The aim was to find the biaxial strain in the (001) plane at which the mean nearest-neighbour distance of LaSF (P4/nmm) reached 2.6646 Å, within 0.0004 Å. Each run was a PBEsol calculation in VASP. No runs were possible at settings other than -1.5, 0, +1.5 and +3 %.

The starting point was -1.5 %, where the value came out as 2.6700 Å. Because the first run had already used an extreme setting and its value was too high, the search could only move in one direction. The next run used +1.5 %, which gave 2.6646 Å. This met the target within the tolerance. In all, two runs were made.